## Screening crystals of space group P4/nmm for a target value of Debye temperature

The task is to find one of 10 crystals of space group P4/nmm whose Debye temperature is 227 K, within 6 K. The Debye temperature is obtained from calculations with PBEsol in VASP, made for a single candidate at a time.

Earlier calculations provide the mean nearest-neighbour distance for every candidate, as collected below.

| candidate | mean nearest-neighbour distance (Å) |
|---|---|
| NaMgSb | 2.98 |
| KCdSb | 3.15 |
| CsLiS | 2.83 |
| MoO3 | 1.80 |
| KMgSb | 3.14 |
| KMnAs | 2.76 |
| TaNb | 2.83 |
| CsCdSb | 3.22 |
| SrZnAsF | 2.51 |
| RbCdSb | 3.18 |

Earlier results for crystals of space group P4/nmm show that those with a larger mean nearest-neighbour distance mostly have a lower Debye temperature. This guides the choice among the candidates.

1. Taking CsCdSb as the first candidate, we obtain a Debye temperature of 136 K.
2. Being too low, this points towards a smaller mean nearest-neighbour distance. The candidate NaMgSb, with a mean nearest-neighbour distance of 2.98 Å, gives 239 K.
3. On a linear estimate from the last two results, the target corresponds to a mean nearest-neighbour distance of roughly 3.01 Å. The closest remaining candidate is KMgSb, at 3.14 Å, which yields 226 K.

With this value inside the tolerance, the crystal in question has been found.